For SnSiO4 (Cmmm), the biaxial strain in the (001) plane giving a band gap of 2.006 eV within 0.020 eV is sought by calculation (PBEsol, GPAW). Settings that can be run are limited to 0, +0.8, +1.6 and +2.4 %.

First run at 0 %: 2.144 eV. The starting setting was the end of the available range, and its value was too high. The search can move in one direction only. Next: +1.6 %, giving 1.903 eV. A straight line through the last two runs reaches the target at about +0.92 %. Nearest available setting +0.8 %: 2.020 eV. That meets the target 2.006 eV within tolerance. Search stopped after three runs.